This search looks among 10 crystals that contain phosphorus for a minimum direct gap of 5.5 eV within 0.1 eV. Candidates are taken one by one, and each is calculated with LDA in Quantum ESPRESSO 7.5. The atomic positions and cell shapes had already been relaxed with PBE, not with the method used for these calculations.

The following table lists the candidates together with their known mean atomic mass.

```json
[
  {"candidate": "Al4AsP3 (Amm2)", "mean atomic mass (u)": 34.47},
  {"candidate": "GaP (zinc blende)", "mean atomic mass (u)": 50.35},
  {"candidate": "WP2O8 (Pnnm)", "mean atomic mass (u)": 33.98},
  {"candidate": "Al4SbAsP2 (R3m)", "mean atomic mass (u)": 45.82},
  {"candidate": "AlPO4 (P3_121)", "mean atomic mass (u)": 20.33},
  {"candidate": "Al3PN2 (Cmc2_1)", "mean atomic mass (u)": 23.32},
  {"candidate": "Al3AsP2 (Pmm2)", "mean atomic mass (u)": 36.30},
  {"candidate": "Ga4As3P (P3m1)", "mean atomic mass (u)": 66.83},
  {"candidate": "Al2Ga3P5 (I-4m2)", "mean atomic mass (u)": 41.80},
  {"candidate": "GaIn3P4 (R3m)", "mean atomic mass (u)": 67.26}
]
```

We can use a trend from earlier results for crystals that contain phosphorus: those with a higher mean atomic mass mostly show a smaller minimum direct gap. The search begins with WP2O8, for which the minimum direct gap is 1.7 eV. This is too low, so we move to a crystal with a lower mean atomic mass: AlPO4, with 20.33 u. It gives 5.5 eV. The result is within the tolerance, so this is the crystal we were looking for.